At which biaxial strain in the (001) plane does the density of InCo2Ni (I4/mmm) come to 9.08 g/cm³, within 0.01 g/cm³? Calculations with PBE, run in VASP 6.6.1, are used to find out. Calculations are available only at -1.2, 0, +1.2 and +2.4 %.

At 0 %, the first calculation gives 9.17 g/cm³.

At this stage the result is too high. It is known that stretching a crystal usually lowers its density, so the search moved to +2.4 %, which gave 9.07 g/cm³.

As this is within the tolerance around the target, the search ends.